# Finding the share of As replaced by Bi at which InAs (zinc blende) reaches a target density

At which share of As replaced by Bi does the density of InAs (zinc blende) reach 6.1 g/cm³, within 0.1 g/cm³? This question is answered by calculations with SCAN+rVV10 in VASP. Each run must use one of the following settings: 0, 25, 50, 75 and 100 %.

At 100 %, the calculation yields 7.2 g/cm³. An initial value above the target, obtained at the limit of the range, left settings on only one side to try. Next was 50 %: 6.6 g/cm³.

A straight line through the last two runs reaches the target at about 8 %. The nearest available setting is 0 %, which gives 5.6 g/cm³. The last two runs suggest, by a linear estimate, a setting of about 25 %. The closest one available is 25 %, and it yields 6.1 g/cm³. Since this is within the tolerance, the search is complete.